I search 8 crystals of space group I4mm for a Fermi velocity of 8.5 ×10⁵ m/s, within 0.3 ×10⁵ m/s. Each candidate gets its own PBE calculation in Elk. The geometries are those relaxed with PBEsol, a separate step with another method.

The mean atomic mass is known for all candidates, as listed below.

| candidate | mean atomic mass (u) |
|---|---|
| AlCoAg | 65 |
| AlNiPt | 94 |
| CuSnO2 | 54 |
| AlCuPt | 95 |
| GaCuSn | 84 |
| GaAuSn | 128 |
| AlNiCu | 50 |
| AlNiAg | 65 |

Among crystals of space group I4mm, a higher mean atomic mass mostly goes with a higher Fermi velocity, according to earlier results. That guides which candidate I try.

1. For AlNiPt, the first candidate, the Fermi velocity comes out at 5.2 ×10⁵ m/s.
2. Too low, so I move to a higher mean atomic mass. GaAuSn has 128 u and comes out at 10.6 ×10⁵ m/s.
3. That is too high, so I take a crystal with a lower mean atomic mass next: AlCuPt, whose mean atomic mass is 95 u. It gives 8.4 ×10⁵ m/s.

That is within the tolerance, so this is the crystal the search was for.